Finding the right biaxial strain in the (001) plane for a target volume per atom of GaIn3N4 (Pm)

At what biaxial strain in the (001) plane is the volume per atom of GaIn3N4 (Pm) equal to 14.34 Å³, within 0.03 Å³? We settle this with r2SCAN calculations in VASP. Keep in mind that the runs are limited to -2, -1, 0, +1 and +2 %.

The first run, at 0 %, gives 14.51 Å³. The current value is too high. From physics, stretching a crystal usually gives it more volume, so the search moves on to -2 %. The result is 14.18 Å³.

Drawing a straight line through the last two results, we expect the target at about -1.0 %. At -1 %, the nearest setting we can use, the result is 14.35 Å³. That meets the target, so we stop after three runs.